Tuning the in-plane stress of C (R-3m) by changing the biaxial strain in the (0001) plane

The task: find the biaxial strain in the (0001) plane at which C (R-3m) has an in-plane stress of -14.40 GPa, give or take 3.00 GPa. Calculations with rev-vdW-DF2, run in Quantum ESPRESSO, will answer it. For this question, the allowed settings are -2, -1, +1 and +2 %. A run at any other setting is not possible.

Starting at +1 %, the result is 11.84 GPa. So far the value is too high. Since more stretching needs more tensile stress, the next setting should lie on the side this points to, so we try -2 %. It gives -27.59 GPa. Next, we draw a straight line through the last two points. It meets the target near -1.0 %, so we run at -1 %, the closest setting, and get -13.11 GPa. Here the result matches the target of -14.40 GPa within the tolerance, and the search ends.